This search looks for the biaxial strain in the (11-20) plane that brings the band gap of BaTiO3 (R3m) to 2.048 eV within 0.009 eV, using VASP with TPSS. Calculations are possible at -1.6, -0.8, 0, +0.8 and +1.6 %, and at no other settings.

Our first setting is -0.8 %, which gives 1.886 eV.

We are below the target, but one run does not give us a slope. At 0 %, the next run gives 1.927 eV.

From the last two runs, a linear estimate lands at about +2.36 %. The closest setting we have is +1.6 %. There the value is 2.042 eV.

Since the value is within the tolerance, the workflow stops at this point.

Every run so far appears in the table below, in the order in which it was made.

| strain (%) | band gap (eV) |
|---|---|
| -0.8 | 1.886 |
| 0 | 1.927 |
| 1.6 | 2.042 |